We want the pressure at which ZnSe3N (C2/m) has a density of 5.3 g/cm³, give or take 0.1 g/cm³, and find it with PBE+D3(BJ) in CP2K. Any answer must be taken from the settings that can actually be run, which are 0, 1.5, 3 and 4.5 GPa.

At 1.5 GPa, the first value obtained is 5.5 g/cm³.
The value so far is too high. Since pressure raises the density, the next run moves to 0 GPa, which gives 5.3 g/cm³.
That is close enough to the target of 5.3 g/cm³, and the search stops after two runs.